At what pressure does Tl3AsS3 (R3m) have a density of 7.7 g/cm³, to within 0.1 g/cm³? I find out with calculations in GPAW, using r2SCAN. Calculations can be done at 0, 2, 4 and 6 GPa and at no other settings.

Beginning with 0 GPa, I get 6.8 g/cm³.

With the value too low at this point, I use the fact that pressure raises the density. Accordingly I run 4 GPa next, which gives 7.7 g/cm³. The result falls inside the tolerance, and I stop the search at this point.